Calculations with rVV10 in the unnamed plane-wave code show at which biaxial strain in the (001) plane the minimum direct gap of WMoO6 (P2_1/m) comes to 2.6 eV, within 0.1 eV. Only the settings -2, -1, 0, +1 and +2 % are available for runs.

The first run, at +1 %, gives 2.4 eV.

This lies below the target. To learn which way to go, a second run follows at -1 %. It yields 2.0 eV.

The last two runs define a straight line. It meets the target near +2.0 %. The nearest setting we can use is +2 %, which gives 2.6 eV.

This is close enough to the target of 2.6 eV. The search stops here.

Each run is listed in the table below, in sequence.

| strain (%) | minimum direct gap (eV) |
|---|---|
| 1 | 2.4 |
| -1 | 2.0 |
| 2 | 2.6 |